At what biaxial strain in the (001) plane does the strain normal to the plane of SrNbO3 (cubic perovskite) reach -0.8 %, within 0.2 %? Calculations with PBE in VASP 6.6.1 answer this question. Only the settings -2.4, -1.2, +1.2 and +2.4 % can be computed.

The first run, at +2.4 %, gives -1.4 %.

The current value is too low. Since a crystal that is stretched in a plane usually gets thinner across it, the setting should move accordingly. The next run uses -1.2 %. Its value is 0.8 %.

A linear estimate from the last two runs puts the target near +1.4 %. We run at +1.2 %, the closest available setting, and obtain -0.7 %.

This value is close enough to the target of -0.8 %. No further run is needed.